The task is to find, among 12 films that contain indium, one whose surface energy is 0.554 J/m² within 0.020 J/m². Calculations use SevenNet-0 in SevenNet 0.13.0, one crystal at a time. The mean nearest-neighbour distance of each candidate, known from earlier calculations:

```
candidate         crystal structure    film  mean nearest-neighbour distance (Å)
Ga3In2Sb5(11-20)                R3m   8.9 Å                                2.715
In4CuAg(100)                   I422  10.2 Å                                2.801
InBi(110)               zinc blende   7.3 Å                                2.901
GaInCu2O4(11-20)              P-3m1   6.4 Å                                1.883
YSc2In2N5(110)                 C2/m   9.4 Å                                2.159
AlInSbAs(11-20)                 R3m   4.3 Å                                2.563
AlIn2AsP2(11-20)               P3m1   6.2 Å                                2.463
ScAl2InO6(010)               P2_1/c   5.1 Å                                1.797
GaInTeS2(010)                  Imm2  15.0 Å                                2.425
AlGaIn3P5(010)                 Imm2   8.1 Å                                2.437
In2Pt(111)             antifluorite   7.5 Å                                2.790
InCuO2(11-20)                  R-3m   6.7 Å                                1.910
```

Earlier results show a pattern for films that contain indium. Those with a larger mean nearest-neighbour distance mostly have a lower surface energy, which guides the next pick. The search starts with In4CuAg(100), which gives 0.394 J/m². To bring the value up, AlInSbAs(11-20) follows, whose mean nearest-neighbour distance of 2.563 Å is smaller. Result: 0.284 J/m². AlInSbAs(11-20) goes the wrong way despite its mean nearest-neighbour distance. Other factors count too, and the search continues. To bring the value up, YSc2In2N5(110) follows, whose mean nearest-neighbour distance of 2.159 Å is smaller. Result: 1.486 J/m². On a straight line through the last two points, the target lies near a mean nearest-neighbour distance of 2.472 Å. AlIn2AsP2(11-20) (2.463 Å) is nearest and yields 0.557 J/m². That matches the target of 0.554 J/m², so this is the crystal sought. The search ends after four runs.